The aim is to find, among 10 crystals that contain chlorine, a crystal with a mean nearest-neighbour distance of 3.241 Å, accepted within 0.020 Å. Each candidate is calculated separately with r2SCAN, using VASP 6.6.1.

The following table gives the mean atomic mass of every candidate, which is known in advance.

```
candidate    structure  mean atomic mass (u)
CsClO3            Pnma                    43
Cs4Bi3Cl3           Cm                   126
YBi3Cl12         Im-3m                    71
Cs2SnBr4Cl2     I4/mmm                    86
YClO            P4/nmm                    47
MgZnCl4             Pc                    39
LaSCl           P4/nmm                    69
CsCoCl3       P6_3/mmc                    60
Li2BrCl          Fd-3m                    32
Ag2ClF          P4/mmm                    68
```

Previous results for crystals that contain chlorine point to a common trend, in which candidates with a higher mean atomic mass mostly have a larger mean nearest-neighbour distance. This trend is used to pick the next candidate.

For the first candidate, CsClO3, the calculation gives 1.820 Å. Since the value is too low, a candidate with a higher mean atomic mass is chosen next. This is Cs4Bi3Cl3, whose mean atomic mass is 126 u, and its result is 3.231 Å. This crystal is the one that was looked for, so the search ends here.